Here we go through 11 sheets that contain hafnium, calculating the energy above the bulk of one at a time with MACE-MPA-0+D3(BJ) in MACE, until one reaches 0.293 J/m² within 0.002 J/m².

The table below lists the mean nearest-neighbour distance of each candidate, taken from earlier calculations.

```
candidate	form	mean nearest-neighbour distance (Å)
HfSnSe2S2	single layer	2.61
HfSn4S10	single layer	2.57
Hf2TiS6	2 layers	2.47
HfSn2S6	single layer	2.57
HfTiS4	single layer	2.46
HfS2	3 layers	2.54
ZrHf4S10	single layer	2.54
Hf2BrN2Cl	single layer	2.34
Zr2HfTiS8	2 layers	2.44
Zr3HfSe8	3 layers	2.68
Hf3Se2S4	2 layers	2.56
```

Earlier work on sheets that contain hafnium shows that their energies above the bulk mostly grow with their mean nearest-neighbour distances, so the mean nearest-neighbour distance of a candidate is a fair guide to its energy above the bulk.

The search begins with ZrHf4S10. Its calculated energy above the bulk is 0.398 J/m². We need a lower value, so we choose Hf2BrN2Cl with its smaller mean nearest-neighbour distance of 2.34 Å. It gives 0.294 J/m². This is the crystal we were after, which ends the search after two runs.